The aim here is to find the biaxial strain in the (11-20) plane for which SiC (wurtzite) has an in-plane stress of −9.8 GPa, to within 0.9 GPa. Calculations were carried out with VASP 6.6.1 at the PBE+D4 level. Runs are available at -1.6, -0.8, +0.8 and +1.6 % and at no other settings.

The initial setting of −0.8 % results in −4.5 GPa. Because more stretching needs more tensile stress, a result that is too high points towards −1.6 %. The calculation at that setting gives −9.2 GPa. This meets the target within the tolerance, and the search is therefore complete.